To identify, among 11 crystals that contain gallium, a crystal with a band gap of 0.680 eV to within 0.070 eV, revPBE+D3(BJ) calculations in CP2K are carried out for one candidate after another.

From earlier work, the volume per atom is available for each of the candidates, and is collected in the following table.

```
candidate  structure  volume per atom (Å³)
AlGaO3           R3c                  9.17
GaInN2           R3m                 13.68
Ga4InSb5       I-4m2                 29.72
GaInO3           R3c                 11.36
GaAlN2        P4/mmm                  8.77
Ga4InP5        I-4m2                 20.92
GaInCu2O4       P2/m                 12.59
GaInSbAs        Pmm2                 28.41
GaCuS2         I-42d                 18.22
Ga4InN5        I-4m2                 12.32
GaN         wurtzite                 11.56
```

Which candidate to try is decided with reference to crystals that contain gallium, for which earlier work shows that a larger volume per atom is mostly accompanied by a smaller band gap.

1. The first candidate is GaN, whose band gap comes out at 1.873 eV.
2. The value lies above the target, and Ga4InP5, whose volume per atom of 20.92 Å³ is larger, is tried next. The result is 1.508 eV.
3. This is too high, so a crystal with a larger volume per atom is taken next: GaInSbAs, whose volume per atom is 28.41 Å³. It gives 0.000 eV.

The search therefore closes here. For the wanted crystal, the evidence gathered thus far and the guiding rule indicate a volume per atom somewhere between 20.92 Å³ and 28.41 Å³, and no remaining candidate has one in that interval. The nearest value obtained was 0.000 eV, for GaInSbAs.